We now ask which of 14 crystals of space group Fm-3m has a band gap of 3.95 eV, within 0.20 eV. The band gap is calculated with HSE06 in VASP 6.6.1, one candidate at a time. All structures had first been relaxed with r2SCAN, and the calculations were then done on those structures. The table below lists the mean atomic mass of each candidate, which is already known.

\begin{tabular}{lr}
\hline
candidate & mean atomic mass (u) \\
\hline
TiSnBr6 & 80.75 \\
Ba2TiSiO6 & 44.66 \\
Ba2ZnWSe6 & 99.77 \\
Ba2CoWO6 & 61.34 \\
Rb2WCl6 & 63.05 \\
Rb2NaRhF6 & 41.08 \\
Ba2NbAlO6 & 49.05 \\
TiSnPb2O6 & 67.70 \\
Na3YF6 & 27.19 \\
Cs2SnBr6 & 95.99 \\
Cs2PtCl6 & 74.84 \\
Cs2InAgCl6 & 70.12 \\
LaI3 & 129.90 \\
Rb2SnCl6 & 55.82 \\
\hline
\end{tabular}

To choose among the candidates, we use a trend seen in earlier results for crystals of space group Fm-3m: those with a higher mean atomic mass mostly show a smaller band gap. The first candidate is Ba2ZnWSe6, and its band gap comes out as 0.00 eV. This is too low, so we turn to a crystal with a lower mean atomic mass: Ba2NbAlO6, whose mean atomic mass is 49.05 u. It gives 4.49 eV. A linear estimate gives a mean atomic mass of about 55.15 u. Among the remaining candidates, Rb2SnCl6 comes closest at 55.82 u. It gives 3.91 eV. The result lies within the tolerance, which makes this the crystal sought. No further candidates need to be checked.